Identification of a crystal with a given mean nearest-neighbour distance from among crystals that contain indium

Among 16 crystals that contain indium, one is sought whose mean nearest-neighbour distance equals 3.057 Å within 0.050 Å. The candidates are calculated one after the other with r2SCAN in VASP.

Already known for all candidates is the mean atomic mass, listed in the table below.

| candidate | structure | mean atomic mass (u) |
|---|---|---|
| In2B3N5 | Imm2 | 33.21 |
| GaIn3Sb3P | Pmm2 | 101.30 |
| Ga2In2SbAsP2 | P1 | 78.46 |
| YAl2InN4 | P2/m | 39.21 |
| Al5InSb5As | Pm | 77.79 |
| Ga3InO6 | Cm | 42.00 |
| InCuAg4Sn2 | Pm | 105.91 |
| AlGa2InSb3P | Pm | 84.69 |
| MgIn3 | Cu3Au type | 92.19 |
| ScInGeO | R-3m | 62.10 |
| AlGaInSb3 | Cm | 96.13 |
| In2SiGeO7 | C2/m | 40.21 |
| Ga3In2As5 | Imm2 | 81.34 |
| Rb2NaInF6 | Fm-3m | 42.27 |
| GaIn2Te3 | Immm | 113.69 |
| LaInO | P4/nmm | 89.91 |

Earlier results for crystals that contain indium show that those with a higher mean atomic mass mostly have a larger mean nearest-neighbour distance. This guides the choice of candidates. The search begins with AlGaInSb3. Its mean nearest-neighbour distance is calculated to be 2.689 Å. The result lies below the target. The next choice is therefore GaIn2Te3, whose mean atomic mass of 113.69 u is higher. Its result is 3.036 Å. This lies within the tolerance, and the crystal is accordingly the one sought.